At what pressure does the minimum direct gap of InBSbP (R3m) reach 0.89 eV, within 0.01 eV? We answer this with PBE+D3(BJ) calculations in CP2K 2026.2. Only 0, 1.5, 3 and 6 GPa can be used as settings for the runs.

The first run, at 0 GPa, gives 0.69 eV. Starting from an extreme setting gave a value below the target. That leaves only the settings on one side, and 1.5 GPa comes next, at 0.75 eV. Linearly, the target should lie near 5.0 GPa. The closest setting available is 6 GPa, and it gives 0.89 eV. That meets the tolerance, and the search finishes after three runs.

All runs are collected in the following table, in the order in which they were performed.

| pressure (GPa) | minimum direct gap (eV) |
|---|---|
| 0 | 0.69 |
| 1.5 | 0.75 |
| 6 | 0.89 |